### Search over pressure for a chosen density of HfNb5CN5 (P3m1)

The aim was to find the pressure at which the density of HfNb5CN5 (P3m1) reached 9.19 g/cm³, within 0.02 g/cm³. Calculations with MACE-MPA-0 in MACE 0.3.16 were used. Runs were possible only at 0, 4, 8 and 12 GPa.

Run 1 was made at 0 GPa and gave 8.95 g/cm³. The value so far was too low. Since pressure raises the density, the next run used 8 GPa, which gave 9.18 g/cm³. Target met at 8 GPa, with 9.18 g/cm³, after two runs.